Among 13 crystals that contain tellurium, we are looking for one whose mean nearest-neighbour distance is 2.022 Å, to within 0.040 Å. Each candidate is calculated in turn with PBEsol in VASP.

We already know the mean atomic mass of all candidates, as the following table shows.

| candidate | structure | mean atomic mass (u) |
|---|---|---|
| KNaTeO3 | P3 | 39.6 |
| SnBiSbTe4 | I-4m2 | 137.1 |
| Pb4TeSeS2 | C2/m | 137.4 |
| Ge2BiSb3Te8 | C222 | 124.3 |
| TbLuTe2 | R-3m | 147.3 |
| Ge2Bi2Te3Se2 | Cm | 122.7 |
| TaCuTe3 | Amm2 | 125.5 |
| SnBi2Te4 | I-4m2 | 149.6 |
| Zn5HgTe6 | Cm | 107.8 |
| Sn4Te3SeS4 | Cm | 88.7 |
| Pb3TeSe2 | I4/mmm | 151.2 |
| Co2TeO | P3m1 | 65.4 |
| Pb5Te2SeS2 | I4mm | 143.4 |

Earlier results for crystals that contain tellurium show that those with a higher mean atomic mass mostly have a larger mean nearest-neighbour distance as well. We use this to guide the choice among the candidates.

The search opens with Pb4TeSeS2, whose calculated mean nearest-neighbour distance is 3.004 Å.

The value lies above the target, so we turn to Co2TeO, whose mean atomic mass of 65.4 u is lower. It comes out at 2.007 Å.

This is the crystal we were looking for.